**Finding a crystal with a given surface energy among films that contain tin**

Which of 11 films that contain tin has a surface energy of 0.60 J/m², within 0.04 J/m²? To answer this, the surface energy was calculated for one candidate at a time with r2SCAN+rVV10 in the unnamed code. Listed below is the mean nearest-neighbour distance for each candidate, as known from earlier calculations.

| candidate | crystal structure | film | mean nearest-neighbour distance (Å) |
|---|---|---|---|
| CoSn2(101) | I4/mcm | 10.2 Å | 2.602 |
| Ba4CdHgSn2(10-10) | R-3m | 6.9 Å | 3.385 |
| AuPdSn8(010) | C222 | 11.5 Å | 2.771 |
| CaSnO3(11-20) | R-3 | 5.5 Å | 2.052 |
| BeCdSn2P4(100) | I-4 | 14.2 Å | 2.313 |
| HfSnO4(010) | Cmmm | 10.4 Å | 2.015 |
| La2Ni2Sn(100) | P4/mbm | 11.2 Å | 2.666 |
| SnPb2Se3(11-20) | P-3m1 | 4.3 Å | 2.780 |
| NiIrSn4(101) | P4/mmm | 3.6 Å | 2.661 |
| Ca2SnO4(100) | Pbam | 8.6 Å | 2.120 |
| ZnSnAsP(010) | Cc | 12.2 Å | 2.414 |

Earlier results for films that contain tin show that those with a larger mean nearest-neighbour distance mostly have a lower surface energy. This trend guided the choice of candidates. For BeCdSn2P4(100), the first candidate, the result is 1.17 J/m². The value lies above the target. The search therefore moves to SnPb2Se3(11-20), whose mean nearest-neighbour distance of 2.780 Å is larger, and obtains 0.31 J/m². A straight line through the last two results puts the target at a mean nearest-neighbour distance of about 2.623 Å. Of the remaining candidates, CoSn2(101) comes nearest (2.602 Å) and gives 1.02 J/m². A linear estimate from the last two results places the target near a mean nearest-neighbour distance of 2.707 Å, so La2Ni2Sn(100), at 2.666 Å the closest among those left, is calculated next. It yields 1.29 J/m². With La2Ni2Sn(100), the result departs from the target instead of approaching it, so the mean nearest-neighbour distance cannot be the only factor. As the value is above the target, AuPdSn8(010) is chosen next for its larger mean nearest-neighbour distance of 2.771 Å, and it gives 0.58 J/m². The search thus ends with this crystal, which meets the target within the tolerance.